Biaxial strain in the (111) plane required for a target density of CuI (zinc blende)

The biaxial strain in the (111) plane is sought at which CuI (zinc blende) has a density of 6.291 g/cm³ within 0.006 g/cm³. Each run is a PBEsol+D3 calculation in SIESTA 5.4.2. Calculations are available only at -2.25, -1.5, -0.75 and 0 %.

The search begins at -0.75 %, giving 6.251 g/cm³. Because stretching a crystal usually lowers its density, a value that is too low calls for a move to -2.25 %. That setting gives 6.333 g/cm³. The last two runs, joined by a straight line, reach the target at about -1.48 %. The run at -1.5 %, the nearest setting, yields 6.290 g/cm³. The result is within the tolerance, so the search stops here, after three runs.